## Finding a crystal with the right band gap among crystals that contain gallium

Among 14 crystals that contain gallium, we are looking for one with a band gap of 0.393 eV, within 0.030 eV. We compute the band gap for one crystal after another, using PBE+D3 in GPAW 26.7.0. We took the structures as relaxed with PBE+D3(BJ) and did not relax them again. Here is the mean atomic mass of each candidate, known before the search starts.

```json
[
  {"candidate": "Zn2Ga2Te5", "structure": "P-3m1", "mean atomic mass (u)": 100.9},
  {"candidate": "Ga3TlGe4Te4", "structure": "Cm", "mean atomic mass (u)": 101.2},
  {"candidate": "GaS", "structure": "R3m", "mean atomic mass (u)": 50.9},
  {"candidate": "GaHgTe2", "structure": "P-6m2", "mean atomic mass (u)": 131.4},
  {"candidate": "GaBPN", "structure": "P-6m2", "mean atomic mass (u)": 31.4},
  {"candidate": "GaBiTeSe2", "structure": "R3m", "mean atomic mass (u)": 112.8},
  {"candidate": "AlGaTeSe2", "structure": "R3m", "mean atomic mass (u)": 76.4},
  {"candidate": "Ga2TeSe", "structure": "P3m1", "mean atomic mass (u)": 86.5},
  {"candidate": "GaInTe2", "structure": "P-6m2", "mean atomic mass (u)": 109.9},
  {"candidate": "Ga4TeSe2S", "structure": "P3m1", "mean atomic mass (u)": 74.6},
  {"candidate": "GaAgSeS", "structure": "P-6m2", "mean atomic mass (u)": 72.2},
  {"candidate": "GaIn3Se3S", "structure": "P3m1", "mean atomic mass (u)": 85.4},
  {"candidate": "GaIn2Se3", "structure": "Cm", "mean atomic mass (u)": 89.4},
  {"candidate": "Ga3InSe3S", "structure": "P3m1", "mean atomic mass (u)": 74.1}
]
```

Earlier results for crystals that contain gallium show that those with a higher mean atomic mass mostly have a smaller band gap, and we use this to guide the choice. We begin with GaBPN. The calculation gives 0.705 eV. The result exceeds the target, so a higher mean atomic mass is needed. GaS has 50.9 u and gives 1.522 eV. With GaS we actually got further from the target, which the rule of thumb didn't predict. Clearly the mean atomic mass doesn't decide everything. To bring the value down toward the target, GaBiTeSe2 was taken next for its higher mean atomic mass of 112.8 u. The result was 0.000 eV. From the last two results, a straight line says we need a mean atomic mass of roughly 96.8 u. Among the remaining crystals, Zn2Ga2Te5 is nearest with 100.9 u. Its result is 0.000 eV. This is below the target. The next crystal is Ga4TeSe2S, whose mean atomic mass of 74.6 u is lower. It gives 0.636 eV. The linear estimate from the last two results is a mean atomic mass of about 84.6 u. We take GaIn3Se3S (85.4 u), the closest one left, and get 0.394 eV. That settles it: this is the crystal we were looking for, found after six runs.